Finding the share of Mg replaced by Zn that gives MgSiN2 (Pna2_1) a target density

The goal is a density of 4.0 g/cm³, within 0.1 g/cm³, for MgSiN2 (Pna2_1), and the setting we vary is the share of Mg replaced by Zn. All runs use PBEsol in the unnamed code. Runs are only possible at the following settings: 0, 25, 50, 75 and 100 %.

The search begins at 0 %, where the value is 3.1 g/cm³. The first run used the setting at the very end of the range, and its result came out too low. That leaves only the settings on one side of it, so the next run used 25 %, which gave 3.6 g/cm³. Drawing a straight line through the last two results puts the target near 45 %, so we run at 50 %, the closest setting available, and get 4.0 g/cm³. The result is within the tolerance, which completes the search after three runs.